**Searching crystals that contain platinum for a target shear modulus**

We seek a crystal among 11 crystals that contain platinum with a shear modulus of 93.04 GPa, within 2.00 GPa. The shear modulus is computed for one candidate at a time. The calculations use PET-OMat-S in UPET. Earlier calculations give the volume per atom of each candidate. The table lists these values.

| candidate | structure | volume per atom (Å³) |
|---|---|---|
| Al2AuPt | P2_1/c | 16.8 |
| LaCuPt4 | Cmmm | 18.3 |
| Ni6Pt | R-3m | 11.7 |
| AlPtMo6 | Pm-3 | 15.5 |
| Pt8Si3Ge | Pm | 15.3 |
| Co5Ni2Pt3 | P3m1 | 12.6 |
| CuAuPt4Sn2 | Amm2 | 16.8 |
| Ti3Pt3Si2Ge | P-62m | 15.4 |
| Ni4PdPt3Si8 | Pm | 13.8 |
| PdPt3Si3Ge | Pm | 15.6 |
| PtIrSiGe | P4mm | 15.2 |

We limit the rule to crystals that contain platinum. For these, earlier results show that a larger volume per atom mostly means a lower shear modulus. The next candidate is chosen accordingly.

We start with PtIrSiGe. The result is 48.56 GPa. The result lies below the target. So we move to a smaller volume per atom. Co5Ni2Pt3, with 12.6 Å³, gives 65.19 GPa. Too low. The next candidate needs a smaller volume per atom. We take Ni6Pt, at 11.7 Å³. The result is 93.60 GPa. That is the crystal we wanted. The search took three runs.